At which biaxial strain in the (001) plane does the density of La3TaO7 (Cmmm) reach 6.848 g/cm³, within 0.009 g/cm³? We answer this with MACE-MPA-0 calculations in MACE. The accessible settings are restricted to -1, -0.5, 0, +0.5 and +1 %.

The first run, at −1 %, gives 6.981 g/cm³. With the value too high, the next step follows from physics: stretching a crystal usually lowers its density. Hence −0.5 %, giving 6.935 g/cm³. A straight line through the last two runs reaches the target at about +0.45 %. The nearest available setting, +0.5 %, gives 6.843 g/cm³. This satisfies the tolerance, and the search is complete after three runs.